## Screening films that contain scandium for a target surface energy

The search covered 8 films that contain scandium, and the aim was a surface energy of 1.273 J/m², within 0.040 J/m². The surface energy was obtained for each candidate in turn with PET-OMat-S in UPET.

Previous calculations supplied the mean nearest-neighbour distance of all candidates, which are set out in the following table.

<table>
<tr><th>candidate</th><th>crystal structure</th><th>film</th><th>mean nearest-neighbour distance (Å)</th></tr>
<tr><td>Y2Sc3N5(110)</td><td>I4/mmm</td><td>4.7 Å</td><td>2.18</td></tr>
<tr><td>ScAlN2(11-20)</td><td>R3m</td><td>9.7 Å</td><td>1.92</td></tr>
<tr><td>GdScSi2(010)</td><td>Amm2</td><td>8.3 Å</td><td>2.64</td></tr>
<tr><td>ScOF(010)</td><td>P2_1/c</td><td>7.7 Å</td><td>2.01</td></tr>
<tr><td>YScAlN3(100)</td><td>C2/m</td><td>4.8 Å</td><td>2.03</td></tr>
<tr><td>ScTaGa2As2(110)</td><td>F222</td><td>6.6 Å</td><td>2.61</td></tr>
<tr><td>ScAg(110)</td><td>CsCl type</td><td>12.2 Å</td><td>2.90</td></tr>
<tr><td>Sc2GeTe4(100)</td><td>I-4m2</td><td>5.9 Å</td><td>2.79</td></tr>
</table>

Previous results had indicated that, among films that contain scandium, a larger mean nearest-neighbour distance usually meant a lower surface energy, and candidates were chosen with this in view.

1. Starting with YScAlN3(100), the calculation gave 2.041 J/m².
2. The value lay above the target. The next candidate therefore had a larger mean nearest-neighbour distance: ScTaGa2As2(110), with 2.61 Å, which gave 0.923 J/m².
3. The result fell short of the target, and a candidate with a smaller mean nearest-neighbour distance was chosen, Y2Sc3N5(110) at 2.18 Å. This gave 0.942 J/m².

The search concluded after three runs without identifying the crystal. The interval from 2.03 Å to 2.18 Å was where its mean nearest-neighbour distance should have fallen, as judged from the results and the rule that had directed the search. None of the untried candidates had a value in that range. The closest value recorded was 0.942 J/m², belonging to Y2Sc3N5(110).